Among 9 crystals of four elements, one is sought whose band gap equals 1.435 eV within 0.080 eV. The candidates are calculated one after the other with PBE in ABINIT 10.8.3.

Earlier calculations provide the formation energy for every candidate, as shown below.

| candidate | structure | formation energy (eV/atom) |
|---|---|---|
| AlGaBP3 | Pm | -0.2941 |
| Cs2Na2SiO4 | P-1 | -1.9657 |
| Li2ScBiS4 | C2/m | -1.2520 |
| SiGeSn2O8 | I-4 | -1.7009 |
| AlGa3In4N8 | P-4 | -0.2533 |
| Zn2SiSnN4 | Pc | -0.3100 |
| ScAl2GaO6 | R3 | -2.7865 |
| Sr2HfTiO6 | P4/mmm | -3.2055 |
| Al2Ga2AsP3 | Amm2 | -0.4975 |

The choice is guided by earlier results for crystals of four elements: where the formation energy is higher, the band gap mostly takes a smaller value.

The first candidate is Sr2HfTiO6, whose band gap comes out as 1.835 eV. Since the value is too high, a candidate with a higher formation energy is chosen, namely ScAl2GaO6 (-2.7865 eV/atom). The calculation gives 4.271 eV. The result for ScAl2GaO6 moved away from the target, contrary to the rule of thumb. The formation energy is therefore not all that determines the result. The search continues. To lower the result, the search moves to a higher formation energy: AlGa3In4N8, with -0.2533 eV/atom, gives 0.515 eV. To raise the result, the search moves to a lower formation energy: SiGeSn2O8, with -1.7009 eV/atom, gives 1.389 eV. As this agrees with the target value of 1.435 eV within the tolerance, this crystal is the one sought.